The aim is to find the biaxial strain in the (0001) plane at which the volume per atom of WMoN2 (P6_3/mmc) equals 9.719 Å³ to within 0.030 Å³. Calculations were performed with PBEsol in Quantum ESPRESSO. The computed settings are restricted to -1.5, 0, +1.5 and +3 %.

Starting at +1.5 %, the calculation gives 10.132 Å³. The result is too high. The side of the next step is fixed by the fact that stretching a crystal usually gives it more volume, and the run at 0 % gave 9.919 Å³.

From a straight line through the previous two runs, the target is expected at about -1.4 %. The next run was therefore made at -1.5 % and gives 9.706 Å³. With this result inside the tolerance, the search is complete. It required three runs.